To settle which strain along [0001] under uniaxial stress yields a band gap of 5.117 eV for Ba3AsPO8 (R3m), within 0.007 eV, a series of r2SCAN calculations was run in VASP 6.6.1. Runs are available at 0, +1.5, +3 and +4.5 % and at no other settings.

Starting at 0 %, the calculation returns 5.199 eV.
The search began at the edge of the range, where the result turned out too high. That narrowed the options to settings on one side only, and the following run, with +3 %, gives 5.115 eV.
That falls inside the tolerance, which brings the search to a close.